Which of 8 crystals of three elements has a minimum direct gap of 1.629 eV, within 0.200 eV? Candidates are calculated one at a time with PBE0@PBE in GPAW 26.7.0. The structures were not relaxed with the method used here but with PBEsol. The candidates and their known mean atomic masses are listed below.

```
candidate         mean atomic mass (u)
BaSiO3 (Amm2)                     42.7
LiNbO3 (C2/m)                     29.6
Ba2NCl (R-3m)                     81.0
GaAlN2 (Pna2_1)                   31.2
CaMg2Sb2 (P-3m1)                  66.4
Al2InSb3 (P3m1)                   89.0
ZrSiO4 (F-43m)                    30.6
LiNbO3 (R3c)                      29.6
```

Earlier results are available for crystals of three elements. They show that the minimum direct gap mostly falls as the mean atomic mass rises, so a higher mean atomic mass points to a smaller minimum direct gap. This guides the selection.

Candidate 1 is BaSiO3. Its minimum direct gap is 6.011 eV.

This result is too high, so the next candidate should have a higher mean atomic mass. It is Al2InSb3, with a mean atomic mass of 89.0 u, and gives 1.756 eV.

The result agrees with the target of 1.629 eV within the tolerance. This crystal is the one looked for.